# Ca2N (R-3m): adjusting pressure to reach a prescribed mean nearest-neighbour distance

The question addressed is which pressure brings the mean nearest-neighbour distance of Ca2N (R-3m) to 2.3531 Å, within 0.0010 Å. Answers are obtained from LDA calculations carried out in VASP. Within this study, a crystal can be evaluated at 0, 1, 2 and 3 GPa only.

The search begins at 0 GPa, where the result is 2.3724 Å. The result up to this point is too high. Given that pressure usually brings the atoms closer together, the setting 1 GPa is examined next. It gives 2.3624 Å. A linear estimate from the last two runs places the target near 1.9 GPa. The closest setting available is 2 GPa, which yields 2.3530 Å. This is within the tolerance around the target, and no further runs are needed. The search required three runs in total.